One at a time, 12 crystals that contain nitrogen are calculated with CHGNet 0.3.0 in the chgnet package until one shows a density of 4.12 g/cm³, within 0.10 g/cm³. Listed below is the mean atomic mass of every candidate, which is known in advance.

| candidate | structure | mean atomic mass (u) |
|---|---|---|
| Al2Ga4P3N3 | P3m1 | 39.0 |
| ZnGeSn2N4 | I-4 | 53.9 |
| Sc3AlN4 | R-3m | 27.2 |
| Hf2TiN3 | Immm | 74.5 |
| La3InN | Pm-3m | 109.1 |
| NaCNO | R3m | 16.3 |
| Y2AlInN4 | P3m1 | 47.0 |
| Zr3CN2 | Immm | 52.3 |
| BN | wurtzite | 12.4 |
| CaCd2C3N6 | C2/m | 32.1 |
| GaIn3N4 | R3m | 58.8 |
| Sc2AlIn2N5 | C2/m | 41.7 |

Earlier results for crystals that contain nitrogen show that those with a higher mean atomic mass mostly have a higher density, which guides the choice among these candidates. To begin with, NaCNO is calculated and yields 1.84 g/cm³. With the result below the target, Sc2AlIn2N5 is chosen for its higher mean atomic mass of 41.7 u. It gives 5.99 g/cm³. By a linear estimate from the last two results, the target corresponds to a mean atomic mass of about 30.3 u. The closest remaining candidate, CaCd2C3N6 at 32.1 u, gives 3.77 g/cm³. A straight line through the last two results puts the target at a mean atomic mass of about 33.6 u. Of those left, Al2Ga4P3N3 comes nearest (39.0 u), and it gives 4.16 g/cm³. Since this is within the tolerance of the target value, this crystal is the one that was looked for, found after four runs.